Target: an electron affinity of 3.769 eV, within 0.060 eV. Candidates: 11 films with (11-20) faces. Method: r2SCAN in VASP, one candidate per run. Before these calculations, all structures had been relaxed with PBE.

Previous calculations provide the following band gap for the candidates.

```
candidate,crystal structure,film,band gap (eV)
AlGa2In2P5(11-20),R3m,8.0 Å,1.68
Al2AsP(11-20),P3m1,9.9 Å,2.02
Sc3Al2BN6(11-20),–,"9 Å, B at the surface",1.11
GaAlSb2(11-20),P3m1,8.8 Å,1.18
SnPb2SeS2(11-20),P3m1,8.5 Å,1.27
In5As3P2(11-20),R3m,6.5 Å,0.85
Al2PN(11-20),P3m1,8.7 Å,1.53
AlGa4As5(11-20),R3m,8.1 Å,1.36
Al2Ga2InAs5(11-20),R3m,6.2 Å,0.63
MgSiN2(11-20),R3m,9.3 Å,1.94
AlGaSbAs(11-20),R3m,10.6 Å,0.79
```

Previous results on films with (11-20) faces indicate that the electron affinity is mostly smaller when the band gap is larger. This trend directs the search.

The search starts with AlGaSbAs(11-20), which gives 4.284 eV. This is too high, so the next candidate has a larger band gap: GaAlSb2(11-20), with 1.18 eV. It gives 3.956 eV. Linear estimate from the last two results: a band gap of about 1.40 eV. The closest remaining candidate is AlGa4As5(11-20), at 1.36 eV. Result: 3.949 eV. Above target, so the next candidate is Al2PN(11-20), with a larger band gap of 1.53 eV. It gives 3.741 eV. The search ends with this crystal.